### The volume per atom of Co4Si3Ge (R3) as a function of the biaxial strain in the (10-10) plane

For Co4Si3Ge (R3), the goal is a volume per atom of 11.00 Å³ within 0.02 Å³, and PET-OMat-S+D3(BJ) calculations in UPET are used to find the biaxial strain in the (10-10) plane that achieves it. Because the runs could be performed only at 0, +1, +2 and +3 %, the search for the wanted value is restricted to these settings.

The search opens with a run at 0 %, which gives 10.87 Å³.

The value so far was too low. Because stretching a crystal usually gives it more volume, the next run used +1 %, which gave 11.01 Å³. The value is therefore acceptable, and the search concludes after two runs in total.